Calculations with PET-MAD-S 1.6 in UPET 0.3.1 are used to determine the biaxial strain in the (110) plane at which the volume per atom of SrZrPt4 (F-43m) comes to 18.625 Å³, within a tolerance of 0.010 Å³. A run is possible at each of -0.75, 0, +0.75 and +1.5 %, and these are the only settings we can use.

At 0 %, the initial run gives a value of 18.560 Å³.

The result up to this point is too low. It is known that stretching a crystal usually gives it more volume, so the setting has to be shifted accordingly, and with +0.75 % the calculation gives 18.623 Å³.

This lies within the tolerance of the target, so the search ends here.